We are looking for a crystal among 12 crystals that contain magnesium with a minimum direct gap of 3.74 eV, give or take 0.08 eV. Each candidate is calculated in turn with r2SCAN in VASP. We relaxed the structures with PBEsol first and then ran the calculations on them.

Known mean atomic mass of the candidates:

| candidate | structure | mean atomic mass (u) |
|---|---|---|
| MgTaNbO6 | P-42_1m | 43.8 |
| MgZn2Cd2Te5 | Imm2 | 101.8 |
| MgGeO3 | R32 | 29.0 |
| NaLaMg4Bi4 | P2/m | 109.5 |
| MgGa2O4 | R3m | 32.5 |
| MgCd2Se2S | Cmc2_1 | 73.2 |
| MgZnGe2O6 | Cm | 33.1 |
| Mg6TeSeS4 | P3m1 | 40.1 |
| Mg2Te3O8 | C2/c | 43.0 |
| Mg2AsI | P3m1 | 62.6 |
| Mg3SeS2 | Immm | 36.0 |
| MgSiN2 | P3m1 | 20.1 |

In earlier results for crystals that contain magnesium, the crystals with a smaller minimum direct gap were mostly the ones with a higher mean atomic mass, so we use the mean atomic mass to guide the search.

The first candidate, Mg3SeS2, gives 2.96 eV. That is too low, so we pick a crystal with a lower mean atomic mass next: MgGeO3, whose mean atomic mass is 29.0 u. It gives 3.78 eV. So this crystal matches within the tolerance, and the search stops here.